Which of 11 crystals of space group Cm that contain nitrogen has a maximum zone-centre phonon frequency without LO shift of 694.60 cm⁻¹, within 8.00 cm⁻¹? We calculate the maximum zone-centre phonon frequency without LO shift with PET-OMAD-S in UPET 0.3.1, one candidate after another. Previous calculations already determine the mean nearest-neighbour distance for every candidate, which the table summarises.

| candidate | mean nearest-neighbour distance (Å) |
|---|---|
| Zr3Hf3SiC2N3 | 2.25 |
| YGaN2 | 2.04 |
| Al3Ga3InN7 | 1.92 |
| TaWCN | 2.17 |
| Ga2In2AsN3 | 2.08 |
| YGa2InN4 | 2.10 |
| GaB2SbN2 | 1.68 |
| Ti3Mo5CN7 | 2.13 |
| Y2Sc2Al3N7 | 2.03 |
| In4As2PN | 2.39 |
| Al2Ga3InN6 | 1.93 |

For crystals of space group Cm that contain nitrogen, earlier results link a larger mean nearest-neighbour distance to a mostly lower maximum zone-centre phonon frequency without LO shift, and the search relies on this link.

We begin with Al3Ga3InN7, which gives 745.54 cm⁻¹.

The result is too high. A larger mean nearest-neighbour distance points to Y2Sc2Al3N7, with 2.03 Å, and the calculation gives 731.33 cm⁻¹.

From a linear estimate through the last two results, the target lies at a mean nearest-neighbour distance of about 2.31 Å. The closest remaining crystal, Zr3Hf3SiC2N3 (2.25 Å), gives 577.45 cm⁻¹.

The last two results, joined by a straight line, point to a mean nearest-neighbour distance of about 2.08 Å. Among the candidates left, Ga2In2AsN3 with 2.08 Å is nearest, and its result is 549.36 cm⁻¹.

With Ga2In2AsN3, the search moves away from the target instead of toward it, so the mean nearest-neighbour distance is not the only factor. Since the result is too low, the next candidate has a smaller mean nearest-neighbour distance. We choose YGaN2 (2.04 Å) and obtain 692.27 cm⁻¹.

The result matches the target within the tolerance, which identifies this crystal as the one sought.